**Matching a target band gap across sheets that contain nitrogen**

This page follows a search among 13 sheets that contain nitrogen for a band gap of 4.05 eV, within 0.20 eV. Each candidate gets its own PBEsol calculation in Quantum ESPRESSO 7.5.

The following table gives the mean nearest-neighbour distance of the candidates, taken from earlier calculations.

```
candidate,mean nearest-neighbour distance (Å)
AlN,1.799
AlB2N3,1.516
Al2BN3,1.578
GaN,1.838
WNCl,2.180
AlB3N4,1.497
Sc4NCl4O,2.348
WIN,2.305
Hf2IBrN2,2.410
WBrN,2.234
Al3BN4,1.619
B3PN2,1.537
Hf2BrN2Cl,2.339
```

We choose candidates using a trend from earlier results for sheets that contain nitrogen: where the mean nearest-neighbour distance is larger, the band gap is mostly smaller.

Our first calculation, for WNCl, yields 0.00 eV. Since the value is too low, we try AlB3N4, which has a smaller mean nearest-neighbour distance (1.497 Å). It gives 4.16 eV. That makes this crystal the one we want, and we stop here.